## Setting the volume per atom of Cd5Te2SeS2 (R3m) by varying the biaxial strain in the (0001) plane

The aim of this part is to find the biaxial strain in the (0001) plane at which the volume per atom of Cd5Te2SeS2 (R3m) reaches 29.25 Å³, to within 0.06 Å³, using PBEsol calculations in VASP. Only the settings -2, -1, 0, +1 and +2 % were available for the runs.

At 0 %, the first calculation gives 29.06 Å³. Physics gives a clear hint here: stretching a crystal usually gives it more volume. With the value too low, the next setting to try was +1 %, and it produced 29.38 Å³. Neither 0 % nor +1 % meets the tolerance, although the target of 29.25 Å³ lies between their results and the two settings are neighbours. The closest result is 29.38 Å³, from +1 %. Drawing a straight line between both results gives about +0.6 % for the target.